This entry determines, by calculations with PBEsol in GPAW, the pressure that brings the volume per atom of Y2MgO4 (I4/mmm) to 11.480 Å³ within 0.030 Å³. Only the settings 0, 2, 4 and 8 GPa may be used for the runs.

The first calculation, at 0 GPa, yields 11.758 Å³.
Given that pressure lowers the volume per atom, a value that is too high points towards 4 GPa. The run at that setting gives 11.477 Å³.
That result lies within the tolerance, and the search is complete.
By interpolation between runs, the setting for exactly 11.480 Å³ is roughly 3.96 GPa.